Runs with GLLB-SC in GPAW determine at which biaxial strain in the (001) plane the minimum direct gap of InAlSb2 (I-42d) comes to 0.868 eV, within 0.030 eV. All structures had been relaxed with PBEsol before these calculations. The available settings are limited to 0, +1, +2 and +3 %.

The first run, at +1 %, gives 1.121 eV. This is too high, and one run does not show which way to go. A second run at +3 % gives 0.779 eV. The results at +1 % and +3 % bracket the target. A run at +2 %, between them, gives 0.948 eV. The target of 0.868 eV lies between the results for +2 % and +3 %, which are neighbouring settings, yet neither result is within tolerance. The search ends without a match. The nearest result, 0.948 eV, comes from +2 %. Linear interpolation places the target at about +2.5 %.